We want to find the pressure at which the mean nearest-neighbour distance of Bi2Se3 (R-3m) reaches 2.886 Å, within 0.003 Å. To answer this, we run calculations with PBE+D3(BJ) in GPAW 26.7.0. The calculations are possible at 0, 1.5, 3 and 6 GPa and at no other setting.

The first run, at 0 GPa, gives 2.903 Å. So far the result is too high. We know that pressure usually brings the atoms closer together. This points to 3 GPa, which yields 2.874 Å. The last two runs suggest, by a straight line, that the target lies at about 1.8 GPa. We therefore run at 1.5 GPa, the closest available choice, and get 2.888 Å. The search stops here, with three runs in total, because this value matches 2.886 Å closely enough.

Here are all the runs described above, listed from first to last:

```json
[
  {"pressure (GPa)": 0, "mean nearest-neighbour distance (Å)": 2.903},
  {"pressure (GPa)": 3, "mean nearest-neighbour distance (Å)": 2.874},
  {"pressure (GPa)": 1.5, "mean nearest-neighbour distance (Å)": 2.888}
]
```